Goal: a uniaxial stress of 4.3 GPa (within 0.6 GPa) for CoSn (P6/mmm), reached by changing the strain along [0001] under uniaxial stress. Calculations were done with PET-OMat-S in UPET 0.3.1. The possible settings were -3, -1.5, +1.5 and +3 %, and runs were restricted to these.

The search began at -1.5 %. The result was -3.3 GPa. Because more stretching needs more tensile stress and the last result was too low, the next setting followed directly: +3 %. Its run gave 5.9 GPa. The results at -1.5 % and +3 % bracketed the target. A run at +1.5 %, in between, gave 3.0 GPa. We found no setting that hit 4.3 GPa within the tolerance. The neighbouring settings +1.5 % and +3 % fell on either side of it, and the closer result came from +1.5 %, at 3.0 GPa. A straight line through both results crossed the target near +2.2 %.